Finding a crystal with the required band gap among crystals that contain oxygen

We seek, among 11 crystals that contain oxygen, one with a band gap of 2.743 eV (tolerance 0.100 eV). Candidates are calculated one by one with PW91 in GPAW. Earlier calculations give the formation energy of each candidate, listed below.

| candidate | formation energy (eV/atom) |
|---|---|
| WMoO6 (P4mm) | −2.10 |
| Sr2HfTiO6 (Fm-3m) | −3.27 |
| GeO2 (P3_221) | −1.59 |
| SnO2 (fluorite) | −1.42 |
| KScHfSnO6 (Pm) | −2.56 |
| Ca2InAgO4 (P4/mmm) | −1.70 |
| AlInCu2O4 (P-3m1) | −1.52 |
| AlGaCu2O4 (P-3m1) | −1.71 |
| InCuO2 (P-6m2) | −0.86 |
| Y2AlGaO6 (R-3) | −3.01 |
| ScAl2InO6 (R3) | −2.76 |

In earlier results for crystals that contain oxygen, the formation energy and band gap mostly move in opposite directions, a higher formation energy going with a smaller band gap. This shapes the choice.

Candidate 1 is Ca2InAgO4, with a band gap of 1.303 eV. Too low, so KScHfSnO6 is tried next, with its lower formation energy of −2.56 eV/atom. Result: 2.622 eV. A straight line through the last two results puts the target at a formation energy of about −2.64 eV/atom. Of those left, ScAl2InO6 is nearest (−2.76 eV/atom) and gives 3.455 eV. After three runs, the search ends without a match. The results and the guiding rule place the wanted formation energy between −2.76 eV/atom and −2.56 eV/atom, but no remaining candidate lies within these bounds. Closest was KScHfSnO6, with 2.622 eV.